### Selecting one of the crystals that contain cadmium by its band gap

Calculations with PBE in Quantum ESPRESSO search 14 crystals that contain cadmium for a band gap of 0.74 eV, within 0.10 eV. One candidate is calculated at a time. Structure relaxation was done earlier, with PBEsol.

For all candidates, the mean atomic mass is known in advance. The values are as follows.

```
candidate    structure  mean atomic mass (u)
CdS             P6_3mc                 72.23
MgZn4CdO6           C2                 41.19
CdCO3             R-3c                 34.48
CaCdSn           P-62m                 90.40
CrCdO4        I4_1/amd                 38.07
ZnCd4Te3Se2       Imm2                105.58
Zn3CdS4             Pm                 54.60
Cd4SeS3             Pm                 78.10
Li2CdAg          F-43m                 58.54
Mg3CdO4          Pm-3m                 31.17
CdPbTeSe          P3m1                131.55
AlInCdTe4          I-4                109.23
Cd4TeSe3         P-43m                101.77
MgCdC2O6           R-3                 25.67
```

In crystals that contain cadmium, the mean atomic mass and the band gap mostly move in opposite directions, as earlier results show. Those with a higher mean atomic mass thus tend to have a smaller band gap. This guided the search.

First, MgCdC2O6 is tried. It gives a band gap of 3.81 eV. This exceeds the target. CdPbTeSe is chosen next, since its mean atomic mass of 131.55 u is higher. The result is 0.70 eV. This crystal is therefore the one sought.